Among 11 crystals of space group C2/m, I searched for one with a band gap within 0.1 eV of 1.3 eV, calculating the candidates one at a time with r2SCAN+D4 in the unnamed code.

The table below lists the mean nearest-neighbour distance of each candidate, taken from earlier calculations.

| candidate | mean nearest-neighbour distance (Å) |
|---|---|
| InBiTe3 | 2.99 |
| In2O3 | 2.13 |
| Sb4Te3S3 | 2.76 |
| MgCdI4 | 2.95 |
| Ga2O3 | 1.86 |
| Ba2Cu2O3 | 1.99 |
| MgZn4O5 | 2.11 |
| Na2Al3AgO6 | 2.04 |
| H4C9N2O | 1.20 |
| Bi8Te3SeO8 | 2.53 |
| As2S3 | 2.31 |

For crystals of space group C2/m, earlier results indicate that a larger mean nearest-neighbour distance mostly goes with a smaller value of band gap, and I chose the candidates with this in mind. A first run for Ba2Cu2O3 gives 2.2 eV. That is too high, so I turned next to a crystal with a larger mean nearest-neighbour distance: As2S3, whose mean nearest-neighbour distance is 2.31 Å. It gives 1.0 eV. A straight line through the last two results puts the target at a mean nearest-neighbour distance of about 2.23 Å. Of the remaining candidates, In2O3 comes closest (2.13 Å), and it gives 1.2 eV. I therefore take this crystal as the answer to the search, after three runs in total.